**Finding the share of Sn replaced by Ge that gives Sn2SeS3 (C2) a chosen density**

Goal: a density of 4.02 g/cm³ for Sn2SeS3 (C2), within 0.02 g/cm³, by choosing the share of Sn replaced by Ge. Method: PBEsol, run in the unnamed plane-wave code. Only the settings 0, 25, 50, 75 and 100 % are open to us.

The search starts at 50 %, which gives 3.84 g/cm³. We are below the target. To learn the direction, a second run is needed. At 100 % it gives 3.64 g/cm³. The last two runs define a straight line. That line hits the target at roughly 5 %. The run at 0 %, the nearest setting, gives 4.02 g/cm³. The target was 4.02 g/cm³. This result lies within the tolerance, so we stop after three runs.